This report covers a search among 10 crystals that contain silicon for a mean nearest-neighbour distance of 2.285 Å within 0.040 Å. Each candidate is calculated separately with PBE+D3 in VASP 6.6.1.

The mean atomic mass is already known for all candidates and is listed as follows.

```json
[
  {"candidate": "SiO2 (Ima2)", "mean atomic mass (u)": 20.0},
  {"candidate": "SiC (P6_3mc)", "mean atomic mass (u)": 20.0},
  {"candidate": "SiGeS4 (I-4)", "mean atomic mass (u)": 38.2},
  {"candidate": "SiC (zinc blende)", "mean atomic mass (u)": 20.0},
  {"candidate": "MgSiN2 (R3m)", "mean atomic mass (u)": 20.1},
  {"candidate": "Si3N4 (P6_3/m)", "mean atomic mass (u)": 20.0},
  {"candidate": "SiSe2 (Ibam)", "mean atomic mass (u)": 62.0},
  {"candidate": "SiGeSn2 (P-4m2)", "mean atomic mass (u)": 84.5},
  {"candidate": "CaIn2Si2 (P4mm)", "mean atomic mass (u)": 65.2},
  {"candidate": "CdSiN2 (R3m)", "mean atomic mass (u)": 42.1}
]
```

The choice of candidates follows a trend seen earlier for crystals that contain silicon. Where the mean atomic mass is higher, the mean nearest-neighbour distance is mostly larger as well.

Run 1: SiO2, 1.621 Å.

Too low. Moving to a higher mean atomic mass, SiSe2 (62.0 u) is calculated and yields 2.301 Å.

The value agrees with 2.285 Å within tolerance, which identifies this crystal as the one being searched for.